### Among crystals of space group R3m that contain nitrogen, a crystal with the right bulk modulus

Which of 10 crystals of space group R3m that contain nitrogen has a bulk modulus of 140.4 GPa, within 6.0 GPa? To find out, the bulk modulus is calculated with MACE-MPA-0 in MACE, one candidate at a time. Previous calculations supply the starting point here, namely the formation energy of each candidate:

```
candidate,formation energy (eV/atom)
Ga2In5N7,-0.057
Sc3AlGaN5,-1.405
Ti3Nb2C2N3,-1.173
ZnGeN2,-0.082
CaPCN,-0.459
Ga7As3PN3,-0.158
In5As2P2N,-0.073
Al2Ga2AsN3,-0.695
TiCrSiN,-0.721
B2PN,-0.316
```

The choice is guided by a trend seen in earlier results for crystals of space group R3m that contain nitrogen: those with a higher formation energy mostly have a lower bulk modulus.

The first candidate is CaPCN, and its bulk modulus comes out at 42.0 GPa. The result falls short, which calls for a crystal with a lower formation energy. The choice falls on TiCrSiN, at -0.721 eV/atom, and the calculation gives 142.4 GPa. This result is close enough to the target of 140.4 GPa, which makes this crystal the one sought.